Which of the crystals that contain ruthenium has the wanted longitudinal speed of sound

The target is a longitudinal speed of sound of 3.8 km/s, within 0.1 km/s. The candidates are 8 crystals that contain ruthenium. They are calculated one after the other with rev-vdW-DF2 in CP2K 2026.2.

Each candidate's mean atomic mass is already available. The table shows it:

| candidate | mean atomic mass (u) |
|---|---|
| RuSb2 (Pnnm) | 114.9 |
| RuSbAs (Pmn2_1) | 99.3 |
| GaRu (CsCl type) | 85.4 |
| RuAsP (Pmn2_1) | 69.0 |
| AlRu (CsCl type) | 64.0 |
| RuBi2 (Pnnm) | 173.0 |
| HfRu (CsCl type) | 139.8 |
| RuS2 (Pa-3) | 55.1 |

Earlier work on crystals that contain ruthenium links mean atomic mass to longitudinal speed of sound. A higher mean atomic mass mostly comes with a lower longitudinal speed of sound. The choice of candidates follows this.

First comes HfRu. The calculated longitudinal speed of sound is 5.0 km/s. Above target. We move to a higher mean atomic mass and calculate RuBi2, at 173.0 u. This gives 3.8 km/s. This is within the tolerance. The search is complete.